Search among films with (001) faces for a crystal with a set ionisation energy

It is to be found which of 15 films with (001) faces reaches an ionisation energy of 6.100 eV to within 0.100 eV. For this, PBE calculations in Quantum ESPRESSO 7.5 are run on one candidate at a time.

Below, the candidates are listed together with their mean nearest-neighbour distance, known from earlier calculations.

```
candidate,crystal structure,film,mean nearest-neighbour distance (Å)
ZrSO(001),P2_13,8.6 Å,2.17
Y2HfO5(001),Cmcm,5.4 Å,2.07
TaNO(001),C2/m,12.9 Å,1.95
ScAlO3(001),C2/m,5.8 Å,1.82
BaAgO2(001),–,"9 Å, Ba at the surface",2.21
ScN(001),rock salt,11.3 Å,2.20
PbS(001),rock salt,9.0 Å,2.90
MgO(001),rock salt,8.5 Å,2.12
Sr3Mn2O5(001),–,"13 Å, Mn at the surface",2.29
HfTiO4(001),P2/c,7.7 Å,1.95
LuNbO4(001),P2/c,7.8 Å,1.93
ZrSnO4(001),I4_1/amd,3.4 Å,1.83
Ga2O3(001),C2/m,11.4 Å,1.87
TlCl(001),rock salt,6.5 Å,2.97
LuN(001),rock salt,11.8 Å,2.30
```

For films with (001) faces, it is known from earlier results that a larger mean nearest-neighbour distance mostly goes with a lower ionisation energy. Candidates are chosen with this in mind. A first calculation was made for Y2HfO5(001), giving 4.039 eV. Since the result was too low, ZrSnO4(001) was chosen next for its smaller mean nearest-neighbour distance of 1.83 Å. A value of 6.405 eV was obtained. A linear estimate from the last two results places the target near a mean nearest-neighbour distance of 1.86 Å. The closest remaining candidate is Ga2O3(001), at 1.87 Å, for which 6.785 eV was obtained. The result for Ga2O3(001) moved away from the target, against the rule of thumb, so the mean nearest-neighbour distance is evidently not all that counts. The search was continued. Since the result was too high, HfTiO4(001) was chosen next for its larger mean nearest-neighbour distance of 1.95 Å. A value of 6.071 eV was obtained. The target of 6.100 eV is met by this crystal, so the search is ended here.